## Selecting from crystals that contain indium by transverse speed of sound

The aim is to find, among 15 crystals that contain indium, one with a transverse speed of sound of 3.03 km/s (tolerance 0.10 km/s). Candidates are calculated one by one using PET-MAD-S 1.6+D3(BJ) in UPET. Previous calculations supply the mean nearest-neighbour distance of each candidate, shown in the table that follows.

\begin{tabular}{lrr}
\hline
candidate & structure & mean nearest-neighbour distance (Å) \\
\hline
In4Se3S & Pm & 2.601 \\
AlInO3 & R32 & 1.965 \\
AlIn2AsP2 & Cm & 2.451 \\
ZnInAsSe & R3m & 2.482 \\
Y2AlGa3In2N8 & Pm & 1.998 \\
YScInN3 & Pmmm & 2.309 \\
InP & wurtzite & 2.543 \\
Sc5In2N7 & C2/m & 2.225 \\
Sc5AlIn2N8 & P2 & 2.174 \\
Ga3In2P5 & C2 & 2.389 \\
InP & zinc blende & 2.544 \\
InAsS4 & I-4 & 2.225 \\
YScInN3 & Imm2 & 2.289 \\
Sc5InN6 & C2/m & 2.226 \\
ZnAlInS4 & I-4 & 2.302 \\
\hline
\end{tabular}

The choice was guided by earlier results for crystals that contain indium: where the mean nearest-neighbour distance is larger, the transverse speed of sound is mostly lower.

The search begins with YScInN3 (Pmmm), whose transverse speed of sound comes out at 4.27 km/s. As the result exceeds the target, the next candidate has a larger mean nearest-neighbour distance. ZnInAsSe (2.482 Å) yields 2.15 km/s. Taking the last two results as points on a straight line places the target at a mean nearest-neighbour distance near 2.410 Å. With 2.389 Å, Ga3In2P5 is the nearest remaining candidate. It gives 3.06 km/s. The result lies within the tolerance, which makes this the crystal being looked for.